We ask at which pressure the minimum direct gap of C4S3Cl4 (P-1) reaches 3.154 eV, within 0.030 eV. We answer this with GLLB-SC calculations in GPAW 26.7.0. All structures had been relaxed with r2SCAN+D3(BJ) before these calculations. Calculations are available only at 0, 1.5, 3 and 4.5 GPa.

Our first run uses 0 GPa and returns 3.394 eV. The first run used a setting at one end of the range and gave a value that is too high. Only settings on one side remain. The next run therefore uses 3 GPa, which gives 2.991 eV. A linear estimate from the last two runs points to about 1.8 GPa. We run the closest available setting, 1.5 GPa. This yields 3.155 eV. The target, 3.154 eV, is thus met within the tolerance. In total the search took three runs.